The aim was to find which of 8 crystals of three elements had a band gap of 2.167 eV, within 0.100 eV. The band gap was calculated with HSE03 in the unnamed code, one candidate at a time. The geometries used here came from an earlier relaxation with PBE.

Each candidate was listed with its mean atomic mass, which was known beforehand.

| candidate | mean atomic mass (u) |
|---|---|
| ZrMo3N4 (Cmmm) | 54.39 |
| YAl2N3 (P-3m1) | 30.82 |
| SrGeSe3 (R32) | 79.43 |
| CaCrO4 (I4_1/amd) | 26.01 |
| Ge3TeS2 (P-3m1) | 68.27 |
| TiSiO4 (F-43m) | 23.32 |
| BSbP2 (P3m1) | 48.63 |
| Ti3GeO8 (C2/m) | 28.69 |

Earlier results for crystals of three elements had shown that those with a higher mean atomic mass mostly had a smaller band gap. This guided the choice of candidates. The first candidate, ZrMo3N4, gave a band gap of 0.000 eV. Since the value was below the target, the search moved to a lower mean atomic mass with CaCrO4, at 26.01 u, which gave 3.341 eV. A straight line through the last two results put the target at a mean atomic mass of about 35.98 u. Of the remaining candidates, YAl2N3 (30.82 u) came nearest and gave 1.451 eV. This was too low, so a crystal with a lower mean atomic mass came next: Ti3GeO8, with 28.69 u. It gave 2.684 eV. The search was stopped at this point. Judged by the results and by the rule behind the search, the crystal sought should have had a mean atomic mass from 28.69 u to 30.82 u. None of the untried candidates lay within these bounds. The closest value recorded, 2.684 eV, belonged to Ti3GeO8.